Candidates come from a set of 10 gallium vacancies in crystals that contain phosphorus, and PBE calculations in Quantum ESPRESSO give the defect formation energy of each in turn until one reaches 2.3 eV, within 0.1 eV.

For each candidate, earlier calculations supply the maximum shift of a host atom, shown in the table that follows.

| candidate | crystal structure | defect | max. shift of a host atom (Å) |
|---|---|---|---|
| Ga3PO7 | R3m | Ga vacancy, cell of 32 atoms | 0.2 |
| GaInP2 | P-4m2 | Ga vacancy, cell of 31 atoms | 0.2 |
| Ga3SbAsP | P3m1 | Ga vacancy (next to 3 As and 1 Sb), cell of 23 atoms | 0.4 |
| Ga2PN | P3m1 | Ga vacancy (site 4 of 6), cell of 35 atoms | 0.4 |
| Al2Ga4PN5 | P3m1 | Ga vacancy (site 3 of 4), cell of 35 atoms | 0.5 |
| Al2GaAs2P | P3m1 | Ga vacancy, cell of 23 atoms | 0.2 |
| AlGa2As2P | I-4m2 | Ga vacancy, +2% biaxial strain in the (001) plane, cell of 29 atoms | 0.2 |
| GaInAsP | R3m | Ga vacancy, cell of 27 atoms | 0.3 |
| Al2Ga3P5 | R3m | Ga vacancy (site 1 of 3), cell of 29 atoms | 0.2 |
| Ga2AsP | R3m | Ga vacancy (next to 1 As and 3 P), cell of 27 atoms | 0.3 |

The choice follows a trend in earlier results for gallium vacancies in crystals that contain phosphorus: where the maximum shift of a host atom is larger, the defect formation energy is mostly lower.

The first candidate is the Ga vacancy in Ga2AsP, with a defect formation energy of 4.0 eV. The result lies above the target. We move to a larger maximum shift of a host atom and take the Ga vacancy in Ga3SbAsP (0.4 Å), which yields 2.3 eV. With this result, the crystal matches the target, and the search finishes.